Locating the shear strain between [001] and [110] that yields a desired mean nearest-neighbour distance for Hg5Te4Se (I-4m2)

We determine the shear strain between [001] and [110] at which Hg5Te4Se (I-4m2) attains a mean nearest-neighbour distance of 2.8332 Å to within 0.0007 Å, using PET-OMat-S in UPET 0.3.1. Calculations are available only at 0, +1.8, +3.6 and +5.4 %.

A first calculation at 0 % returns 2.8410 Å.

The first run used a setting at one end of the available range and gave a value above the target, so only settings on one side remain. The next run, at +1.8 %, gives 2.8372 Å.

The last two results, joined by a straight line, meet the target at roughly +3.7 %. At +3.6 %, the nearest setting, the calculation yields 2.8330 Å.

No further adjustment is required, as this result meets the tolerance.